Search over the pressure for a specified minimum direct gap in GaSb (zinc blende)

Target: a minimum direct gap of 0.27 eV for GaSb (zinc blende), within 0.02 eV. The setting varied is pressure, and each run is carried out with PBEsol in VASP 6.6.1. Only the settings 1, 2, 3 and 4 GPa are available for runs in this workflow.

The search begins with a run at 4 GPa. The result is 0.49 eV. The first run used a setting at the end of the available range, and its result was too high. Only settings on one side therefore remain, and the next to try is 3 GPa, which gives 0.38 eV.

A linear estimate from the last two results puts the target at roughly 2.0 GPa, so the next run is at 2 GPa. It gives 0.27 eV. This meets the target of 0.27 eV within the tolerance, which concludes the search.